**Picking out a crystal with the right mean nearest-neighbour distance from crystals that contain silver**

Here we search among 16 crystals that contain silver for a mean nearest-neighbour distance of 2.4559 Å. A result within 0.0200 Å counts as a match. We calculate the candidates one after another with r2SCAN in VASP. The following table gives the mean atomic mass of each candidate. These values are known before the search begins.

```
candidate       structure  mean atomic mass (u)
ZnAg3            P6_3/mmc                  97.2
LaAgSb2            P4/nmm                 122.6
CuAg2Sb            Pmn2_1                 100.3
SrAg4Sb2             R-3m                 108.9
InAg7AuSn              Pm                 118.6
Mg4GaInAg2S8         Amm2                  47.1
Cu2AgAuSn2         P4/mmm                 111.6
ScAg2BiS4            P2/m                  74.7
Cs2AgAuO2            C2/m                 100.4
In3AgP2Se2          P-4m2                  84.0
CsRb3Ag2Bi2F12      P-4m2                  62.5
GaAgSe2              P3m1                  83.9
AgInTe2             P-4m2                 119.5
Co6NiAg             P-6m2                  65.0
Li2AgP           P6_3/mmc                  38.2
ZrAgGe2            P4/nmm                  86.1
```

Earlier results for crystals that contain silver show that those with a higher mean atomic mass mostly have a larger mean nearest-neighbour distance as well. We can use this to guide our choice among the candidates.

We begin the search with ScAg2BiS4. The result is 2.6905 Å. The result is above the target. Moving to a lower mean atomic mass leads to Mg4GaInAg2S8, whose mean atomic mass is 47.1 u. The calculation gives 2.4070 Å. Too low. So the next pick has a higher mean atomic mass. CsRb3Ag2Bi2F12, with 62.5 u, gives 2.4595 Å. This lies close enough to 2.4559 Å, so the search ends with this crystal after three runs.